Exercise: which of 11 crystals of space group R-3m that contain silicon has an elastic constant C44 of 112.04 GPa, within 2.00 GPa? The elastic constant C44 is calculated with PBEsol in the unnamed plane-wave code, one candidate at a time. We already know the formation energy of every candidate from earlier calculations. The values are as follows.

```
candidate   formation energy (eV/atom)
ZrNiSi4                        -0.4857
TiNiSi4                        -0.4261
Si3Ge3N8                       -0.5470
ZrMoSi2                        -0.2973
SiSn                            0.2239
ZrTaSi2                        -0.4357
SiGe                            0.0109
Mg3ZnSi2O8                     -2.6281
HfNiSi4                        -0.4285
TaNiSi4                        -0.2818
HfNbSi2                        -0.4362
```

Among crystals of space group R-3m that contain silicon, a higher formation energy mostly goes with a lower elastic constant C44. This is known from earlier results, and it guides our choice. For SiGe, the first candidate, we get 50.37 GPa. The result lies below the target. So we turn to Si3Ge3N8, which has a lower formation energy of -0.5470 eV/atom. Its value is 184.09 GPa. Fit a straight line to the last two results. The target then lies at a formation energy of roughly -0.2464 eV/atom. So we take TaNiSi4, whose formation energy is -0.2818 eV/atom. It gives 101.09 GPa. By a linear estimate, the target needs a formation energy of about -0.3168 eV/atom. The nearest crystal left is ZrMoSi2, with -0.2973 eV/atom. Its value is 103.57 GPa. We are too low. A crystal with a lower formation energy should help. HfNbSi2 has -0.4362 eV/atom and gives 111.92 GPa. This matches the target of 112.04 GPa, so this crystal is the answer.